Ionisation energy of films that contain sulfur: search for a target value

Calculations with PBE in Quantum ESPRESSO determine the ionisation energy of 14 films that contain sulfur, one at a time, until one comes to 5.39 eV, within 0.05 eV.

The following values of mean nearest-neighbour distance come from earlier calculations on the candidates.

| candidate | crystal structure | film | mean nearest-neighbour distance (Å) |
|---|---|---|---|
| Cd2TeS(110) | – | 9 Å, S at the surface | 2.615 |
| Cd5Te2Se2S(11-20) | R3m | 8.9 Å | 2.640 |
| ZnHg2Se2S(010) | Cm | 4.2 Å | 2.414 |
| Zn2Hg2SeS3(11-20) | P3m1 | 6.1 Å | 2.389 |
| AgPS3(110) | C2/m | 11.3 Å | 2.142 |
| SrS(001) | – | 12 Å, Sr at the surface | 2.987 |
| Cd4Se3S(010) | Cm | 8.7 Å | 2.581 |
| SnPb2S3(110) | I4/mmm | 11.9 Å | 2.694 |
| Pb3SeS2(100) | Imm2 | 4.3 Å | 2.786 |
| Ge3TeSeS(010) | Cm | 4.0 Å | 2.546 |
| Zn2CdSe2S(010) | Cm | 4.1 Å | 2.362 |
| CdPbSeS(11-20) | R3m | 4.1 Å | 2.594 |
| Pb4TeS3(100) | C2/m | 14.2 Å | 2.804 |
| Zn5Te2SeS2(010) | Imm2 | 4.1 Å | 2.400 |

Earlier data on films that contain sulfur show that the ionisation energy is mostly lower where the mean nearest-neighbour distance is larger. This holds for films that contain sulfur and directs the search.

The search starts with SrS(001), which gives 4.57 eV.

This is too low, so a crystal with a smaller mean nearest-neighbour distance is next: Cd2TeS(110), at 2.615 Å. It gives 5.43 eV.

This is the crystal that was looked for, and the search ends.